We seek the pressure at which SrSe (rock salt) has a band gap of 2.526 eV, to within 0.020 eV. The answer comes from r2SCAN calculations run in GPAW. Runs can be carried out at 0, 2, 4 and 8 GPa, and at no other setting.

The first setting tried is 8 GPa. It gives 2.370 eV.

The opening run, at an outermost setting, returned a value below the target. All remaining candidates lie on one side of it. The search continues with 4 GPa, which gives 2.521 eV.

This lies within the tolerance of the target, and the search ends.